Search for a target electron affinity among single layers

The aim is to find, among 13 single layers, one with an electron affinity of 4.297 eV to within 0.080 eV. Candidates are calculated one after another using rVV10 in VASP. Earlier calculations give the band gap of each candidate, as listed below.

```
candidate	band gap (eV)
Hf4SeS7	1.14
ZnWO4	3.42
MoSe2	1.40
V2Pd3S8	1.70
CoCl2	0.50
Zr2SeS3	0.83
SnSb2Te4	0.63
Hf2SeS3	0.95
BiSe2	1.05
GeBiTe3	0.88
SbS2	1.30
As2Te2S	0.86
FeCl3	0.34
```

For single layers, earlier results indicate that the electron affinity is mostly smaller where the band gap is larger. This trend guides the choice. The search starts with BiSe2, whose electron affinity is found to be 4.432 eV. A larger band gap is needed after this high result, and Hf4SeS7, at 1.14 eV, is calculated next, giving 5.232 eV. The rule of thumb fails for Hf4SeS7, whose result moved away from the target, indicating that the band gap does not account for everything. More candidates follow. Since the result exceeds the target, the next candidate is V2Pd3S8, with a larger band gap of 1.70 eV. Its result is 5.238 eV. Contrary to the rule of thumb, V2Pd3S8 gives a value further from the target, which shows that the band gap is not the only factor. Further candidates are calculated. A larger band gap is needed after this high result, and ZnWO4, at 3.42 eV, is calculated next, giving 4.316 eV. With this value inside the tolerance, the search is complete after four runs.